### Picking one of the crystals of space group R3 by its band gap

The question was which of 14 crystals of space group R3 had a band gap of 2.914 eV, within 0.100 eV. I calculated the band gap for one candidate at a time with r2SCAN in GPAW 26.7.0.

Here is the mean atomic mass for each candidate, which was known beforehand.

```
candidate      mean atomic mass (u)
KNaSb2O6                       40.2
Ni4Si3Ge                       49.0
Al2Se3                         58.2
Ni6IrRuSi6Ge2                  60.0
ZnSn2PbO6                      60.6
Pd4Se3S5                       68.6
Al2SnPbO6                      47.6
AlFe2BiO6                      44.4
Zr3Si3N8                       33.6
MgHfZnSnO6                     48.3
Ge5Sn3                         89.9
HfZn2SnO6                      52.4
SnAsPS6                        46.3
TaWMoN3                        83.8
```

Earlier results for crystals of space group R3 showed that those with a higher mean atomic mass mostly had a smaller band gap, so I used that to guide the choice.

The first candidate was Ni4Si3Ge, and its band gap came out as 0.000 eV. The result fell short, so the next pick was Zr3Si3N8, which has a lower mean atomic mass (33.6 u). That gave 2.845 eV. The result was within the tolerance, so the search among the crystals ended here after two runs.